Which of these 11 crystals that contain iron comes to a bulk modulus of 239 GPa, within 6 GPa? Each is calculated in turn with PET-OMat-S using UPET 0.3.1. For each candidate, the volume per atom is already known from previous calculations:

```
candidate           volume per atom (Å³)
FeNiIr2 (P4/mmm)                    13.0
MnFeCo3Ni3 (P-4m2)                  11.1
BaAl9FeNi (P-6m2)                   18.2
FeRu2Pb (Heusler)                   15.9
Fe5Co3Pd2 (P4/mmm)                  12.4
FeCo2NiB2 (Cm)                       8.8
Mn3Fe3Pt2 (P-4m2)                   12.9
Ba2FeTeO6 (Fm-3m)                   14.2
MnFe2CoNi8 (P4mm)                   11.1
Fe2PI (P-6m2)                       17.1
Fe7CoB4 (Cmm2)                       9.0
```

Within crystals that contain iron, earlier results link a larger volume per atom to a lower bulk modulus in most cases. This points the search to the next candidate. We begin with Fe5Co3Pd2. Its bulk modulus comes out as 168 GPa. To raise the result, we choose Fe7CoB4, whose volume per atom of 9.0 Å³ is smaller. The calculation gives 235 GPa. After two runs, Fe7CoB4 gives 235 GPa and meets the target.